This search concerns LiTaO3 (C2/c) and its band gap. The target is 4.185 eV, with a tolerance of 0.005 eV. The setting to vary is the biaxial strain in the (100) plane, and the runs use PBE in Quantum ESPRESSO. We can run calculations at the following settings only: -3, -2, -1 and 0 %.

The search starts at 0 %. The result is 4.212 eV. With the starting setting at the edge of what is available and its result above the target, the search can only proceed in one direction. It moves to -2 %, where the calculation returns 4.158 eV. The last two runs define a straight line. That line meets the target at about -1.0 %. The next run is at the nearest available setting, -1 %, and gives 4.186 eV. That meets the target of 4.185 eV. No further runs are needed.